Using the unnamed code with r2SCAN+rVV10, we search for the biaxial strain in the (100) plane at which the density of W2Mo2TeSe7 (Cm) equals 7.87 g/cm³, allowing 0.01 g/cm³. Runs can be performed at -0.75, 0, +0.75 and +1.5 %, but not at any intermediate setting.

Starting at 0 %, we obtain 8.05 g/cm³. The result so far is too high. Since stretching a crystal usually lowers its density, we move to +1.5 %, which gives 7.87 g/cm³. This is within the tolerance, so the search ends here after two runs.